Among 9 crystals of space group P4/mmm that contain germanium, the question is which has a maximum atomic spin moment of 1.592 μB, within 0.060 μB. To answer it, candidates are calculated in turn with r2SCAN in the unnamed plane-wave code. The following table collects the density of states near the Fermi level of the candidates from earlier calculations.

| candidate | DOS within 0.2 eV of the Fermi level (states/eV per atom) |
|---|---|
| TaRu2Ge | 0.56 |
| VZn2Ge | 0.45 |
| FeNi2Ge | 0.60 |
| Co5Si3Ge2 | 0.29 |
| CoNiGe2 | 0.38 |
| ZrVGe2 | 0.43 |
| VCd2Ge | 0.56 |
| VAl2Ge | 0.51 |
| HfVGe2 | 0.45 |

Earlier data on crystals of space group P4/mmm that contain germanium show a tendency that helps here. Those with a higher density of states near the Fermi level mostly also have a larger maximum atomic spin moment, and the next candidate is chosen accordingly.

First calculated is FeNi2Ge, and the result is 2.749 μB. The value is too high. A lower density of states near the Fermi level should help, so VZn2Ge (0.45 states/eV per atom) is next. Its result is 1.629 μB. This is close enough to 1.592 μB, so this crystal is the answer to the search.